Looking through crystals of three elements for a given effective electron mass

Let's find which of 12 crystals of three elements reaches an effective electron mass of 0.619 mₑ, within 0.030 mₑ. The effective electron mass of each candidate comes from PBEsol in GPAW 26.7.0, one at a time.

Earlier calculations give us the band gap for each candidate. They are collected here:

```
candidate,structure,band gap (eV)
ScIn2N3,P3m1,0.69
YGaN2,R-3m,1.46
ZrSn3C4,P-43m,1.68
ZrGeO4,P4/nbm,3.54
NaAlH4,P4_2/nmc,3.49
Cd4Se3S,P-43m,0.58
TiSnO3,I4/m,1.07
SiCO4,Imm2,5.33
Ge3SnO8,Cmmm,1.13
SiSn3O8,P3,2.35
NaSbO3,R-3,2.83
LuTa3O9,P2_1/m,3.40
```

So for crystals of three elements, the earlier results suggest a rule: when the band gap is larger, the effective electron mass is mostly larger too. We use that to pick candidates. So we try ZrGeO4 first, and the effective electron mass is 0.976 mₑ. Too high. We go to a smaller band gap and take ZrSn3C4, whose band gap is 1.68 eV. That gives 0.396 mₑ. Using a straight line through the two latest results, we'd want a band gap of about 2.40 eV. Among those left, SiSn3O8 is nearest at 2.35 eV, and its result is 0.477 mₑ. If we draw a straight line through the last two points, the target sits at a band gap near 3.52 eV. The closest remaining candidate is NaAlH4, at 3.49 eV, which gives 0.627 mₑ. The result for NaAlH4 is 0.627 mₑ, which meets the target after four runs altogether.